Exercise: at which pressure does the density of Zn2CdHg3O6 (P3m1) reach 9.33 g/cm³, within 0.05 g/cm³? We answer this with calculations using PBEsol in CP2K. Calculations are available only at 0, 3, 6, 9 and 12 GPa.

Start with 0 GPa. The calculation returns 8.54 g/cm³. We have a value that is too low. It is known that pressure raises the density. This points to 6 GPa as the next setting. That run gives 9.07 g/cm³. By a linear estimate, the target is reached at about 8.9 GPa. We take 9 GPa, the nearest setting. The run gives 9.31 g/cm³. That is within the tolerance, and no further run is needed.